Using UPET 0.3.1 and PET-MAD-S 1.6, the formation energy is calculated for candidates from a set of 10 crystals that contain magnesium, one at a time, until a value within 0.040 eV/atom of -0.888 eV/atom is found.

The candidates and their mean nearest-neighbour distance, as obtained in earlier calculations:

| candidate | structure | mean nearest-neighbour distance (Å) |
|---|---|---|
| Mg2Cd2Te3Se | Amm2 | 2.718 |
| MgZnCdHgS4 | P3 | 2.437 |
| MgCdAuSn | F-43m | 3.022 |
| YMgScOs | F-43m | 2.980 |
| NaMgF3 | Cmcm | 2.041 |
| Mg3Zn5Te8 | Pmm2 | 2.677 |
| MgZn3P2S | P4/mmm | 2.472 |
| CaMg2 | P6_3/mmc | 3.291 |
| Mg4Te3S | P-4m2 | 2.682 |
| Mg4Si2GeSnN8 | P1 | 1.867 |

The choice is guided by earlier results for crystals that contain magnesium: in these, the formation energy is mostly higher where the mean nearest-neighbour distance is larger. For MgZn3P2S, the first crystal calculated, the formation energy comes out as -0.203 eV/atom. The value is too high. MgZnCdHgS4, with its smaller mean nearest-neighbour distance of 2.437 Å, is calculated next and yields -0.915 eV/atom. The result agrees with the target of -0.888 eV/atom within the tolerance. This crystal is therefore the one sought, found after two runs.